**Finding the right biaxial strain in the (001) plane for a chosen volume per atom in ZrTiN2O (Cc)**

The goal is a volume per atom of 11.562 Å³ for ZrTiN2O (Cc), give or take 0.020 Å³. The question is what biaxial strain in the (001) plane gets there. We use PBE calculations in the unnamed code to find out. Runs were possible at a fixed set of settings only. These were -3, -2, -1 and 0 %.

The first run is at 0 %. It gives 11.790 Å³. The current value is too high. Here the physics helps, since stretching a crystal usually gives it more volume. The next setting is therefore -2 %. It gives 11.557 Å³. That is within the tolerance, and the search ends. Between the runs, interpolation places the exact target of 11.562 Å³ at around -1.96 %.